Among 11 crystals of space group P6_3/mmc, one with a transverse speed of sound of 2.03 km/s, within 0.06 km/s, is sought. Candidates are calculated one at a time with SevenNet-0 in SevenNet. Earlier calculations give the volume per atom of each candidate, as listed below.

\begin{tabular}{lr}
\hline
candidate & volume per atom (Å³) \\
\hline
ZnAl3 & 16.334 \\
TiMo2N & 13.136 \\
TaB2 & 9.866 \\
Zr2SeC & 16.702 \\
Al & 16.456 \\
ScTlS2 & 23.446 \\
MoB2 & 9.248 \\
Sr3BPO3 & 19.596 \\
InCuO2 & 14.209 \\
LiTaSe2 & 18.481 \\
Ni2Mo & 12.130 \\
\hline
\end{tabular}

Earlier results for crystals of space group P6_3/mmc link volume per atom and transverse speed of sound: where the volume per atom is larger, the transverse speed of sound is mostly lower. This rule guides the search. The first candidate is TaB2, and its transverse speed of sound comes out as 3.36 km/s. Since the value is too high, LiTaSe2 follows, with its larger volume per atom of 18.481 Å³. The result is 1.76 km/s. Linear estimate from the last two results: a volume per atom of about 17.027 Å³. The closest remaining candidate is Zr2SeC, at 16.702 Å³, giving 3.19 km/s. After three runs, the search ends without a match. The results and the search rule point to a volume per atom between 16.702 Å³ and 18.481 Å³, and none of the remaining untried candidates lies in that range. The closest was LiTaSe2, with 1.76 km/s.